## Setting the mean nearest-neighbour distance of Ba2HfTiO6 (P4/mmm) by pressure

At what pressure does the mean nearest-neighbour distance of Ba2HfTiO6 (P4/mmm) come to 2.1601 Å, to within 0.0020 Å? I looked for it with PET-OMAD-S, run in UPET 0.3.1. Any run would have to use one of 0, 3, 6 and 12 GPa.

At 0 GPa, the first result is 2.1720 Å.
Right now the value is too high. Since pressure usually brings the atoms closer together, I moved to 6 GPa. The value there is 2.1470 Å.
A linear estimate through the last two runs points to about 2.9 GPa. 3 GPa is the nearest setting available, and it gives 2.1590 Å.
This hits the target: 3 GPa gives 2.1590 Å.